The task is to find, among 9 crystals that contain copper, one whose c-axis product of resistivity and mean free path is 50.32 ×10⁻¹⁶ Ω m² to within 0.80 ×10⁻¹⁶ Ω m². Each candidate is calculated separately with r2SCAN in the unnamed code. The Fermi velocity of the candidates, from earlier calculations, is as follows.

```
candidate	mean Fermi velocity (×10⁵ m/s)
Zn2CuPd (P4/mmm)	9.11
Cu2RuMo (P4/mmm)	3.61
TaCu2 (P6/mmm)	5.47
Cu2AgPt (I4/mmm)	9.34
Cu2PtRh (P4mm)	2.96
Ti2AlCu (P3m1)	2.91
TaAl2Cu (P4/mmm)	6.85
CuPt (I4_1/amd)	3.05
CuAg (WC type)	11.64
```

Among crystals that contain copper, a higher Fermi velocity mostly goes with a smaller c-axis product of resistivity and mean free path, according to earlier results. We use this to choose the next candidate.

First, Cu2PtRh is calculated. The result is 11.53 ×10⁻¹⁶ Ω m². The result is below the target. We therefore turn to a crystal with a lower Fermi velocity, namely Ti2AlCu (2.91 ×10⁵ m/s), and obtain 50.34 ×10⁻¹⁶ Ω m². No further crystals need to be checked, since this one is within the tolerance of the target.